Which of 14 crystals of space group P3m1 has a maximum zone-centre phonon frequency without LO shift of 348.6 cm⁻¹, within 30.0 cm⁻¹? We calculate the maximum zone-centre phonon frequency without LO shift for one candidate at a time with PBEsol in Quantum ESPRESSO. Earlier calculations provide the bulk modulus of every candidate. We collect them in the following table.

\begin{tabular}{lr}
\hline
candidate & bulk modulus (GPa) \\
\hline
Cd2SeS & 56.13 \\
MgCd2AsP & 63.13 \\
Al4SbAs3 & 66.15 \\
TiWN & 275.33 \\
Al2GaP2N & 103.53 \\
ScAlGaN3 & 233.24 \\
ZnBeS2 & 85.83 \\
AlBPN & 170.96 \\
ZnBeSe2 & 70.77 \\
InBPN & 136.73 \\
Cd6Te3Se2S & 46.46 \\
MgCdHgS3 & 59.41 \\
GaBN2 & 245.49 \\
GaBPN & 167.66 \\
\hline
\end{tabular}

Within crystals of space group P3m1, earlier results show the bulk moduli and maximum zone-centre phonon frequencies without LO shift mostly rising together, with a higher bulk modulus usually meaning a higher maximum zone-centre phonon frequency without LO shift. This is what guides our choice.

Starting with GaBN2, we get 1050.3 cm⁻¹.

Too high, so we move to a lower bulk modulus and try Cd6Te3Se2S (46.46 GPa). Its result is 267.1 cm⁻¹.

From the last two results, a straight line reaches the target at a bulk modulus of about 67.17 GPa. We take Al4SbAs3 (66.15 GPa), the nearest remaining candidate, and get 373.5 cm⁻¹.

This crystal meets the target of 348.6 cm⁻¹ within the tolerance, which ends the search after three runs.